The task is to find the biaxial strain in the (001) plane at which Cr4BC (I422) has a volume per atom of 8.80 Å³. A deviation of 0.01 Å³ is allowed. Each run is a calculation with PBEsol, done in VASP 6.6.1. Only the following settings can be computed: -0.8, 0, +0.8 and +1.6 %.

First, a run at 0 %. This gives 8.88 Å³.

We have a value that is too high. It is known that stretching a crystal usually gives it more volume. This points to -0.8 % as the next setting. That run gives 8.80 Å³.

The target of 8.80 Å³ is reached within the tolerance. The search ends after two runs.